Calculations with r2SCAN in VASP, one candidate at a time, are used to find which of 11 crystals of space group R3c has a formation energy of −0.87 eV/atom, allowing 0.10 eV/atom. Earlier calculations already provide the mean nearest-neighbour distance of each candidate, listed in the table below.

```
candidate,mean nearest-neighbour distance (Å)
GaInS3,2.4142
LiNbS3,2.3468
MgTiO3,1.8945
Ag3AsS3,2.3486
ZrMnO3,2.0615
TiFeO3,1.9285
Ag3PO4,1.8065
AlGaS3,2.3756
TiMnO3,1.9157
Ag3SbO4,2.0515
Au3AsSe3,2.4397
```

Among crystals of space group R3c, the mean nearest-neighbour distance and the formation energy tend to rise together in earlier results, so a larger mean nearest-neighbour distance points to a higher formation energy. This helps decide where to look.

1. For Au3AsSe3, the first crystal tried, the result is −0.09 eV/atom.
2. Since the value is above the target, the search moves to a crystal with a smaller mean nearest-neighbour distance, namely LiNbS3 (2.3468 Å), which gives −1.12 eV/atom.
3. Following a straight line through the last two points leads to a mean nearest-neighbour distance of about 2.3693 Å. The best match left is AlGaS3, with 2.3756 Å, and the calculation returns −0.93 eV/atom.

That falls inside the tolerance, so this is the crystal the search set out to find.